# The volume per atom of crystals of three elements and selection of a candidate with the target value

The aim was to find which of 12 crystals of three elements has a volume per atom of 13.8 Å³ to within 0.8 Å³. Candidates were calculated one after another with SevenNet at the SevenNet-l3i5 level. For each candidate, the mean atomic mass is already known and is given in the table below.

| candidate | mean atomic mass (u) |
|---|---|
| GaInTe2 (P2/m) | 109.94 |
| Li2Au3H6 (C2/m) | 55.53 |
| Au2C3I (R-3m) | 92.81 |
| Sn4Se5S3 (Cm) | 80.49 |
| MnNi2Sn (Heusler) | 72.76 |
| Ta2Nb3C5 (P-6m2) | 70.07 |
| Mg3ZnTe4 (P-43m) | 81.09 |
| KBiS2 (R-3m) | 78.05 |
| Ag3AuSn4 (Cmce) | 124.43 |
| YAgSe2 (P3m1) | 88.68 |
| Ni3IrSi4 (Pmc2_1) | 60.08 |
| BaHgS2 (R-3m) | 100.51 |

For crystals of three elements, earlier results indicate that the volume per atom is mostly larger when the mean atomic mass is higher. This relation was applied in selecting the candidates.

For GaInTe2, the first candidate, the volume per atom was calculated as 29.0 Å³.

This result is too high, so a crystal with a lower mean atomic mass was chosen next: KBiS2, whose mean atomic mass is 78.05 u. It gave 27.9 Å³.

Since the value exceeded the target, Li2Au3H6, with a lower mean atomic mass of 55.53 u, was calculated next, yielding 12.6 Å³.

According to a linear estimate, the target corresponded to a mean atomic mass of about 57.30 u. The next candidate was Ni3IrSi4 (60.08 u), which gave 12.9 Å³.

Fitting a straight line to the last two results pointed to a mean atomic mass of about 73.73 u. Next was MnNi2Sn, with 72.76 u, the nearest available. Result: 13.8 Å³.

Since this result lies within the tolerance, the search was concluded with this crystal.